### Searching crystals that contain iron for a wanted Young's modulus

Which of 13 crystals that contain iron has a Young's modulus of 181.55 GPa, within 3.00 GPa? We calculate the Young's modulus for one candidate at a time with MEAM in LAMMPS.

For each candidate, the volume per atom is available from previous calculations and is listed below.

```
candidate	volume per atom (Å³)
MnFe4Co3 (Cmm2)	11.5
MnFe3Ni8 (C2/m)	11.3
MnFe2Co2Ni7 (Pmmm)	11.3
MnFeNi6 (Fm-3m)	11.3
MnFe5Co (Cm)	11.7
MnFe2Co (C2/m)	11.7
CrFeNi2 (Pmmm)	11.4
FeNi3 (Cu3Au type)	11.2
FeCo4Ni3 (P-4m2)	11.2
MnFeCoNi (P2/m)	11.5
Mn2FeCoNi12 (I4/mmm)	11.2
Fe2CoNi (P4/mmm)	11.6
MnFe2Ni2 (P4/mmm)	11.7
```

Among crystals that contain iron, a larger volume per atom has mostly gone together with a lower Young's modulus in earlier results. This helps us decide which candidate to try. The first candidate is MnFe2Ni2, and its Young's modulus comes out as 160.11 GPa. To bring the result up, we choose MnFe4Co3, whose volume per atom is smaller at 11.5 Å³. The calculation gives 183.56 GPa. With this result inside the tolerance, the search has found its crystal after two runs.